The question is at which share of S replaced by Te the mean nearest-neighbour distance of NbWS4 (single layer) reaches 2.7086 Å, within 0.0200 Å. We answer it with LDA calculations in GPAW 26.7.0. Any run has to use one of 0, 25, 50, 75 and 100 %. Settings in between are not available.

We start at 25 % and get 2.4496 Å. The value falls short, but one run gives no direction. At 0 % we get 2.3942 Å. Wrong direction. We switch to 75 % on the other side and get 2.5596 Å. That step went the right way but not far enough, so we go on to 100 %. It gives 2.7042 Å. That is within the tolerance, so the search stops here.

Laid out in one table, in the order they were done, the runs look like this:

| share replaced (%) | mean nearest-neighbour distance (Å) |
|---|---|
| 25 | 2.4496 |
| 0 | 2.3942 |
| 75 | 2.5596 |
| 100 | 2.7042 |